At which shear strain between [11-20] and [1-100] does the band gap of Mg2NCl (R-3m) reach 2.13 eV, within 0.01 eV? This is answered by calculations with LDA in CP2K 2026.2. The possible settings for a run are limited to 0, +1.5, +3 and +4.5 %, so the answer has to be found among these values.

Starting at 0 %, the result is 2.18 eV. The value obtained at the extreme setting used first is too high. This leaves only the settings on one side to be examined, beginning with +3 %, for which the calculation gives 2.09 eV. From the last two results a linear estimate of +1.7 % follows. The nearest available setting to this is +1.5 %, which gives 2.14 eV. That is within the tolerance, and no further run is needed.